Among 13 crystals of space group P2/m, we look for a minimum direct gap of 6.04 eV, within 0.10 eV. One candidate at a time, PBE0@PBE calculations in GPAW 26.7.0 give the minimum direct gap. The crystal structures used here are relaxed beforehand with PBEsol. We start from the mean atomic mass, already known for all candidates:

```
candidate	mean atomic mass (u)
BaSrP4O12	30
HfSi3O8	33
Si3Ge	39
BaSrSb4O12	50
Si3GeO8	24
GeSn3O8	46
Y2GaInN4	52
HfSn3O8	55
Nb2O5	38
TaNbO5	51
MgAlSe2I	67
Si3SnO8	28
GaInB2N4	33
```

We choose candidates using a trend from earlier results for crystals of space group P2/m: where the mean atomic mass is higher, the minimum direct gap is mostly smaller. We start with Si3Ge, which gives 1.52 eV. The value falls short, and Si3GeO8 (mean atomic mass 24 u, which is lower) comes next, giving 6.67 eV. Fitting a straight line to the last two results gives about 26 u for the mean atomic mass. The closest candidate left is Si3SnO8 (28 u), which yields 5.73 eV. We close the search with three runs done and no hit. The wanted crystal should have a mean atomic mass between 24 u and 28 u, according to the results and the search rule, but the list of untried candidates holds none in that range. The closest value belongs to Si3SnO8, at 5.73 eV.